Using PBE in CP2K 2026.2, the net spin moment per atom was computed candidate by candidate to find, among 10 sheets that contain vanadium, one at 0.13 μB within 0.01 μB.

Earlier calculations had provided the mean nearest-neighbour distance for every candidate, as summarised in the following table.

```
candidate  mean nearest-neighbour distance (Å)
VIBrO                                    2.161
VW2SeS5                                  2.403
VTe2                                     2.733
VTeS                                     2.487
VSnS4                                    2.435
VO2                                      1.952
VSe2                                     2.505
NbVS4                                    2.401
V2TeSe3                                  2.548
VSeS                                     2.415
```

Earlier results for sheets that contain vanadium showed that those with a larger mean nearest-neighbour distance mostly had a larger net spin moment per atom. This trend guided the choice of candidates.

For VW2SeS5, calculated first, the net spin moment per atom came out as 0.07 μB. The value lay below the target, and the search moved to a larger mean nearest-neighbour distance. The candidate V2TeSe3, with a mean nearest-neighbour distance of 2.548 Å, gave 0.33 μB. Drawing a straight line through the last two results gave an estimated mean nearest-neighbour distance of about 2.436 Å. The closest remaining candidate was VSnS4, with 2.435 Å, which gave 0.13 μB. The result met the target of 0.13 μB within the tolerance, and this crystal was taken as the one sought.